For LuCrO3 (Pnma), the biaxial strain in the (001) plane is sought at which the mean nearest-neighbour distance equals 2.0209 Å to within 0.0008 Å. The runs use PBEsol in the unnamed plane-wave code. Calculations can be done at 0, +1, +2 and +3 % and at no other setting.

A first calculation at +3 % yields 2.0255 Å. It is known that stretching a crystal usually moves its atoms apart. With the current value too high, the search continues at +1 %, which yields 2.0161 Å. By a linear estimate from the last two runs, the target lies at about +2.0 %. The next run is at +2 %, the nearest available setting, and gives 2.0208 Å. With this value the target of 2.0209 Å is met, and no further run is needed.